For SiO2 (P6_222), we seek the biaxial strain in the (11-20) plane that brings the band gap to 6.329 eV, allowing a deviation of 0.004 eV. The values come from VASP calculations with r2SCAN+D4. Calculations are available at -2, -1, 0, +1 and +2 % and at no other settings.

A first calculation is made at +1 % and returns 6.229 eV.

Because one result cannot indicate the direction, and this one lies below the target, a second point at -1 % is calculated. It comes out at 6.329 eV. That is close enough to the target of 6.329 eV, so no further run is needed.